This section determines the strain along [11-20] under uniaxial stress for which SiO2 (P6_3/mmc) has a mean nearest-neighbour distance of 1.6040 Å, with a tolerance of 0.0004 Å. The calculations were done with VASP 6.6.1 at the r2SCAN level. Permitted settings for the runs: -2.4, -1.2, 0, +1.2 and +2.4 %.

At 0 %, the calculated value is 1.6025 Å.
The last value is too low. Because stretching a crystal usually moves its atoms apart, the search moves to +2.4 %. The result there is 1.6057 Å.
A straight line through the last two runs reaches the target at about +1.1 %. The nearest available setting is +1.2 %, which gives 1.6041 Å.
The result is within the tolerance, so no further runs are needed. Total: three runs.

The runs described above are listed below in the order in which they were performed.

```
strain (%)  mean nearest-neighbour distance (Å)
0                                        1.6025
2.4                                      1.6057
1.2                                      1.6041
```